The question was what biaxial strain in the (001) plane brings the minimum direct gap of TaNbO5 (P2_1/m) to 4.001 eV, give or take 0.010 eV. I searched for the answer with HSE06@PBE in GPAW. All structures had been relaxed with PBE first, and I used them as they were. The settings available to me are -1.5, 0, +1.5 and +3 %, and nothing in between.

I began with 0 %, which gave 3.981 eV. The result fell short of the target. I needed a second point to find the direction, so I tried +3 %. That gave 3.582 eV. The last step went the wrong way, so I tried −1.5 % on the other side. It gave 4.006 eV. That falls within the tolerance, so I did not need further runs. It took three runs in all. Interpolating between the runs, exactly 4.001 eV would be reached at about −1.20 %.